For Cr2AsP (P-6m2), we search for the pressure that gives a lattice parameter a of 3.48 Å, with a tolerance of 0.01 Å. The calculations use PBE in VASP 6.6.1. You can pick from 0, 1.5, 3, 4.5 and 6 GPa, and no other settings are possible for the runs.

The first setting is 0 GPa, which gives 3.52 Å.

The result so far is too high. Since pressure usually shortens the lattice parameters, the next run uses 3 GPa, which gives 3.48 Å.

That falls within the tolerance, so the search is finished.